**Solution: a crystal among crystals with the rock-salt structure with a set Young's modulus**

The task is to find, among 9 crystals with the rock-salt structure, one whose Young's modulus is 306.65 GPa to within 10.00 GPa. Each candidate is calculated separately with SevenNet-l3i5 in SevenNet.

From earlier calculations we know the mean nearest-neighbour distance of each candidate. These values are collected below.

```
candidate  mean nearest-neighbour distance (Å)
YSb                                       3.11
SrS                                       3.03
YN                                        2.46
LaSe                                      3.05
LaS                                       2.94
HfN                                       2.27
ZrC                                       2.36
InSe                                      2.97
LaTe                                      3.25
```

The choice is guided by earlier results for crystals with the rock-salt structure, in which a larger mean nearest-neighbour distance mostly comes with a lower Young's modulus.

For the first candidate, LaTe, the calculation gives 37.26 GPa.

This is too low, so the next candidate should have a smaller mean nearest-neighbour distance: YN, with 2.46 Å. It gives 258.94 GPa.

A linear estimate based on the last two results points to a mean nearest-neighbour distance of about 2.29 Å. We take HfN, whose mean nearest-neighbour distance of 2.27 Å is closest among those left, and get 307.20 GPa.

The search is therefore complete after three runs, and this crystal is the answer.